The task is to determine the strain along [111] under uniaxial stress that brings the uniaxial stress of ScN (rock salt) to 3.581 GPa within 0.800 GPa. All runs use MACE-MPA-0 in MACE. Calculations can be carried out for -2, -1, +1 and +2 % only, and at no other setting.

At +2 %, the first result is 8.049 GPa. Status: too high. Because more stretching needs more tensile stress, the search moves to -1 %, which yields -4.082 GPa. By a linear estimate, the target lies at about +0.9 %. Running at the nearest available setting, +1 %, gives 4.039 GPa. This is within tolerance of the target, and the search ends.

The runs are summarized below in the sequence in which they were carried out.

```
strain (%)  uniaxial stress (GPa)
2                           8.049
-1                         -4.082
1                           4.039
```